This search goes through 12 crystals of four elements for a Debye temperature of 246 K, within 10 K. PET-OMAD-S calculations in UPET treat one candidate at a time.

For every candidate the mean atomic mass is known in advance:

```
candidate	mean atomic mass (u)
LuAl2InAs4 (P4/mmm)	80.4
K4Mg4SbP3 (I4mm)	39.0
K3LaY2Te6 (C2/m)	100.0
Mg2Cd2HgTe5 (R3m)	111.2
Hf4Ta2CN5 (P-3m1)	96.5
Cs2GaTlCl6 (P4/mmm)	75.3
ZrHfGe2O8 (I-4)	45.2
Ga2In4Sb3P3 (P3m1)	88.1
Cs2AgBiBr6 (Fm-3m)	106.2
AlGaCu2Te4 (I-4)	91.8
Li2Cd4AuPt (R3m)	106.9
Cd3HgTeSe3 (P3m1)	112.8
```

The choice is guided by earlier results for crystals of four elements: where the mean atomic mass is higher, the Debye temperature is mostly lower.

ZrHfGe2O8 comes first. Its Debye temperature is 544 K. That is too high, so the next candidate has a higher mean atomic mass: K3LaY2Te6, at 100.0 u. It gives 181 K. By a straight line through the two latest results, the target lies near a mean atomic mass of 90.2 u. AlGaCu2Te4, at 91.8 u, is nearest and gives 219 K. Linear estimate: a mean atomic mass of about 86.0 u. Nearest remaining candidate: Ga2In4Sb3P3, at 88.1 u. Result: 239 K. That matches 246 K within the tolerance. The search stops after four runs.